**Crystals of space group P4/nmm screened for a wanted volume per atom**

The aim was to find, among 12 crystals of space group P4/nmm, a crystal with a volume per atom of 24.7 Å³ within 0.5 Å³. Calculations used LDA in VASP, one candidate after another.

The table lists the mean atomic mass of each candidate, which was already known.

| candidate | mean atomic mass (u) |
|---|---|
| CuI | 95 |
| SrSnP | 79 |
| CaHI | 56 |
| HfCd | 145 |
| InSe2 | 91 |
| CaHCl | 26 |
| InBi | 162 |
| CaHBr | 40 |
| CuO | 40 |
| SrCuS2 | 54 |
| ZrCd | 102 |
| ZrSiS | 50 |

Earlier results for crystals of space group P4/nmm show that those with a higher mean atomic mass mostly have a larger volume per atom. We used this to guide the choice.

The first candidate is SrCuS2. Its volume per atom is 19.6 Å³.

The value is too low. The next candidate, CuI, has a higher mean atomic mass of 95 u and gives 24.4 Å³.

It is therefore the crystal we were looking for. The search took two runs.